Among 8 crystals that contain cadmium, we look for a band gap of 1.379 eV, allowing 0.060 eV. Candidates are calculated one after another with HSE06@PBE in GPAW 26.7.0. All structures had been relaxed with LDA before these calculations.

The candidates and their known mean atomic mass are as follows.

```
candidate             mean atomic mass (u)
Rb4CaCd3Cl12 (Im-3m)                  57.2
CdPbTe2 (R3m)                        143.7
CaCdSn2O4 (Pm)                        56.7
Mg3Cd5O8 (Pm)                         47.7
ZnCd3Te2Se2 (Cmm2)                   102.0
Cs2Cd3SN2 (P6/mmm)                    82.9
Ga2Cd3SiO8 (Cm)                       45.2
CdPbTeSe (P3m1)                      131.5
```

For crystals that contain cadmium, earlier results suggest that the band gap is mostly smaller where the mean atomic mass is higher, and the search follows this trend.

The first result, for Rb4CaCd3Cl12, is 4.192 eV.

The value is above the target. The next candidate should have a higher mean atomic mass. CdPbTeSe has 131.5 u, and it gives 0.817 eV.

The value is too low, and ZnCd3Te2Se2, having a lower mean atomic mass of 102.0 u, is therefore examined. It gives 1.395 eV.

With this result the crystal meets the target of 1.379 eV, and we stop after three runs.